### A search over crystals that contain antimony for a given band gap

Which of these 11 crystals that contain antimony has a band gap of 3.298 eV, within 0.100 eV? To find out, I calculate the band gap for one candidate at a time with PBEsol+SOC in VASP. Before these calculations, the structures had been relaxed with PBEsol.

We already know the mean atomic mass of all the candidates. They are listed here:

| candidate | mean atomic mass (u) |
|---|---|
| CsMnSb (P4/nmm) | 103.2 |
| ScSbO3 (R3m) | 42.9 |
| CrSbO3 (R3c) | 44.4 |
| RuSbO3 (R3c) | 54.2 |
| InAlSb2 (P-4m2) | 96.3 |
| SbTe3 (R3m) | 126.1 |
| LaSbO3 (R3m) | 61.7 |
| FeNiSb (P-62m) | 78.8 |
| GaBSbP (P3m1) | 58.3 |
| GeBiSbTe4 (I-4m2) | 130.5 |
| Ge2BiSbTe5 (P1) | 123.8 |

The choice was guided by earlier results for crystals that contain antimony, where those with a higher mean atomic mass mostly had a smaller band gap.

First came GeBiSbTe4. Its band gap came out at 0.000 eV. Since the result is below the target, I moved to a lower mean atomic mass and took CrSbO3 (44.4 u), which gave 1.404 eV. Too low, so the search moved to a lower mean atomic mass. The next candidate, ScSbO3 with 42.9 u, gave 3.267 eV. That matches the target of 3.298 eV within the tolerance, so this is the crystal I was looking for. It took three runs to find it.